You wanted to know which of the 13 point defects in crystals that contain magnesium has a substitution energy of 3.767 eV, within 0.200 eV. Since the substitution energy has to be calculated for one candidate at a time, I ran them one after another with MACE-MPA-0 in MACE.

For each candidate, the change in volume per atom is known from earlier calculations. Here they are:

| candidate | crystal structure | defect | change in volume (%) |
|---|---|---|---|
| Mg2SnS4 | Pnma | Au-doped, cell of 28 atoms | 0.410 |
| Mg2SnSe3 | Immm | Ga-doped, cell of 30 atoms | −1.669 |
| Y2MgC2 | P-6m2 | Ag-doped, cell of 35 atoms | −0.119 |
| Mg2Zn3O5 | R3m | Li-doped, cell of 30 atoms | −0.430 |
| MgTe | wurtzite | P-doped, cell of 36 atoms | −1.034 |
| CaMgF4 | I4_1md | Al-doped, cell of 24 atoms | −5.601 |
| MgZn2O3 | P3m1 | Au-doped, +0.75% biaxial strain in the (0001) plane, cell of 24 atoms | 2.152 |
| Mg3CdO4 | P-4m2 | Cu-doped, cell of 32 atoms | 0.142 |
| Mg2SeS | R3m | In-doped, cell of 28 atoms | −0.131 |
| Mg5Zn3O8 | C2/m | Ga-doped, cell of 32 atoms | 0.973 |
| MgHg2Te2S | P3m1 | V-doped, cell of 24 atoms | −0.134 |
| Ba2MgB6O12 | R-3 | K-doped, cell of 42 atoms | 2.475 |
| MgAlInO4 | R3m | Ge-doped, cell of 28 atoms | 2.146 |

The choice was guided by earlier results for point defects in crystals that contain magnesium, where those with a larger change in volume per atom mostly also have a higher substitution energy.

The search began with Ga-doped Mg5Zn3O8, at 0.723 eV.

To bring the value up, the next candidate needed a larger change in volume per atom, so I took K-doped Ba2MgB6O12 (2.475 %), which gave 3.646 eV.

This is therefore the crystal the search was meant to find, reached after two runs.